**La2TiCoO6 (Fm-3m): finding the pressure that gives the wanted density**

The task is to find the pressure that brings the density of La2TiCoO6 (Fm-3m) to 6.621 g/cm³, within 0.030 g/cm³. Calculations with MACE-MPA-0 in MACE 0.3.16 answer it. At present the workflow accepts just the settings 0, 4, 8 and 16 GPa.

The first result is 6.466 g/cm³, at 0 GPa. The current value is too low, and pressure raises the density. The next run therefore uses 4 GPa and returns 6.607 g/cm³. The value is close enough to 6.621 g/cm³, so no further runs follow.